Which of these 8 sheets that contain germanium has an in-plane Young's modulus of 71.7 N/m, within 4.0 N/m? We calculate the in-plane Young's modulus with PET-MAD-S 1.6 in UPET 0.3.1, one candidate at a time. For each candidate, the mean nearest-neighbour distance is known from previous calculations. We list these values first.

| candidate | mean nearest-neighbour distance (Å) |
|---|---|
| GeSnO4 | 1.9504 |
| GeSnSe4 | 2.6113 |
| Si3GeC4 | 1.7940 |
| GeSnTe4 | 2.8652 |
| GeC | 1.8600 |
| GeSnI2F2 | 2.6884 |
| GeSiC2 | 1.8018 |
| GeSnS4 | 2.4582 |

For sheets that contain germanium, earlier results give a useful rule: the mean nearest-neighbour distance and the in-plane Young's modulus mostly move in opposite directions, so a larger mean nearest-neighbour distance points to a lower in-plane Young's modulus. We let this guide the search. The first candidate is GeSnO4, and its in-plane Young's modulus comes out as 144.1 N/m. That is too high, so we turn to a crystal with a larger mean nearest-neighbour distance: GeSnSe4, with 2.6113 Å. It gives 51.7 N/m. Fitting a straight line through the last two points, we aim for a mean nearest-neighbour distance of about 2.4682 Å. That leads us to GeSnS4 (2.4582 Å), which gives 71.1 N/m. That is within the tolerance, so this crystal is the one we wanted.